Among 14 crystals of space group Fm-3m, I looked for one with a mean nearest-neighbour distance of 2.30 Å within 0.03 Å, calculating the mean nearest-neighbour distance with optB88-vdW in SIESTA 5.4.2 for one candidate at a time. The mean atomic mass of each candidate is already known and is listed in the table below.

```
candidate  mean atomic mass (u)
Ca2RuH6                    20.8
CsLaTa2O6                  73.0
Ba2ZrTiO6                  51.0
Ba2TiPbO6                  62.6
Sr2NbAlO6                  39.1
TiSnPb2O6                  67.7
BaSrTi2O6                  41.7
Sr2ScNbO6                  40.9
Ba2ZrPbO6                  66.9
RbK2BiCl6                  58.5
Ir7W                      191.2
Sr2LaNbO6                  50.3
Ba2HfPbO6                  75.6
Ba2RuH6                    42.4
```

For crystals of space group Fm-3m, previous results indicate that the mean nearest-neighbour distance is mostly larger when the mean atomic mass is higher. This guided my selection.

1. The first candidate was TiSnPb2O6, for which I obtained a mean nearest-neighbour distance of 2.16 Å.
2. Since the result is below the target, the next candidate was Ba2HfPbO6, with a higher mean atomic mass of 75.6 u. This gave 2.28 Å.

The crystal thus meets the criterion, and the search was complete after two runs.